The formation energy of 10 crystals that contain indium is calculated one candidate at a time, with RPBE+D3 in GPAW 26.7.0, until one comes within 0.070 eV/atom of −0.447 eV/atom. Earlier calculations give the following values of volume per atom for the candidates.

\begin{tabular}{lrr}
\hline
candidate & structure & volume per atom (Å³) \\
\hline
AlInO3 & R3c & 10.6 \\
Al2GaInO6 & R3 & 10.1 \\
InSe & R3m & 30.2 \\
AlInO3 & R32 & 10.9 \\
BaNaIn3P4 & P-43m & 29.8 \\
NaSrIn3P4 & P-43m & 28.1 \\
GaInSb2 & P3m1 & 32.6 \\
Li2LaIn & Heusler & 23.0 \\
GaInO3 & R32 & 11.7 \\
Al2GaInSe6 & P1 & 26.3 \\
\hline
\end{tabular}

For crystals that contain indium, a larger volume per atom has in earlier results usually been accompanied by a higher formation energy. The next candidate was selected accordingly.

Starting with GaInO3, the calculated value is −1.593 eV/atom. The value falls short of the target. The next candidate therefore has a larger volume per atom: Li2LaIn, at 23.0 Å³, which gives −0.424 eV/atom. This crystal is therefore the one sought.